Which of the crystals of three elements meets a target minimum direct gap

Calculations with AM05 in VASP search 15 crystals of three elements for a minimum direct gap of 1.565 eV, within 0.100 eV, one candidate at a time. The crystal structures rest on a relaxation with r2SCAN, carried out before the present calculations. For every candidate, the mean atomic mass is available beforehand and appears in the table below.

```
candidate  structure  mean atomic mass (u)
HfGeO4        I4_1/a                    53
Al3AsP2        P-4m2                    36
CdSnO3           R-3                    56
AlIn5P6           Cm                    66
LiNbO2      P6_3/mmc                    33
Si4Ge5Sn         I-4                    59
Ca2SnO4         Pbam                    38
Y2C3N6          C2/m                    27
ZnMoO4        I4_1/a                    38
Ga2CdS4       spinel                    54
Ge3Sn3N8        R-3m                    49
Ag3AsO3          R3c                    64
InPO4       I4_1/amd                    35
TlAgSe          Pnma                   130
Mg5Zn2O7        C2/m                    26
```

Among crystals of three elements, a higher mean atomic mass mostly goes with a smaller minimum direct gap, as earlier results show. The search uses this to pick candidates.

The first candidate is Ge3Sn3N8, and its minimum direct gap is 1.030 eV. The result falls short of the target. We turn to a crystal with a lower mean atomic mass, Al3AsP2 with 36 u, and obtain 1.415 eV. A straight line through the last two results puts the target at a mean atomic mass of about 31 u. Of the candidates left, LiNbO2 comes nearest with 33 u, and it gives 1.618 eV. The search therefore ends with this crystal, after three runs.